The question is which pressure brings the lattice parameter b of SiGeO4 (Fmmm) to 12.75 Å, within 0.03 Å. Calculations with PBE in CP2K 2026.2 answer it. The available settings are 0, 3, 6 and 12 GPa. No others can be run.

At 0 GPa, the first result is 12.91 Å.

So far the result is too high. Since pressure usually shortens the lattice parameters, the next setting is 3 GPa. It gave 12.76 Å.

This is close enough to 12.75 Å. The search is complete.